### Selecting by ionisation energy among films that contain oxygen

The task is to identify, from 13 films that contain oxygen, a crystal whose ionisation energy equals 8.426 eV within 0.200 eV. I proceed candidate by candidate, calculating the ionisation energy with PBE+D3(BJ) in CP2K. Before these calculations, I relaxed the structures with a different method, PBE. The following table summarises the band gap of each candidate, taken from calculations carried out earlier.

```
candidate,crystal structure,film,band gap (eV)
SiO2(110),C222_1,4.4 Å,5.781
AlInO3(11-20),R3c,7.8 Å,1.667
Na2HgO2(110),–,"7 Å, Hg at the surface",1.875
LaLuO3(100),Pnma,9.0 Å,2.995
LaCuSO(100),P4/nmm,6.0 Å,0.957
La4S5O(010),Cm,4.3 Å,2.353
Mg3Zn2O5(010),Immm,8.6 Å,2.371
Na6Ca2HgO6(110),–,"7 Å, Ca at the surface",0.702
SnSiO4(100),P2_1,4.6 Å,2.786
GaInO3(0001),R-3,19.1 Å,1.499
ZnSnO3(0001),R-3,9.5 Å,1.901
MgZnO2(11-20),P3m1,8.2 Å,2.102
MgZn2O3(11-20),P3m1,9.8 Å,1.540
```

For films that contain oxygen, previous results indicate that the ionisation energy is mostly higher when the band gap is larger. This tells me which candidate to take next. The search starts with MgZn2O3(11-20). Its ionisation energy is 5.689 eV. The result is below the target. Moving to a larger band gap, I took SnSiO4(100), at 2.786 eV, which gives 7.979 eV. From the last two results, a linear estimate gives a band gap of about 3.029 eV for the target. The candidate left with the closest band gap is LaLuO3(100) (2.995 eV), and it gives 5.216 eV. With LaLuO3(100) the value went the wrong way, against the expected tendency. Clearly the band gap does not settle the matter alone, and the search goes on. Since the value falls short of the target, the next candidate should have a larger band gap. I chose SiO2(110) (5.781 eV) and obtained 8.467 eV. This is the crystal I was looking for, so the search ends here, after four runs.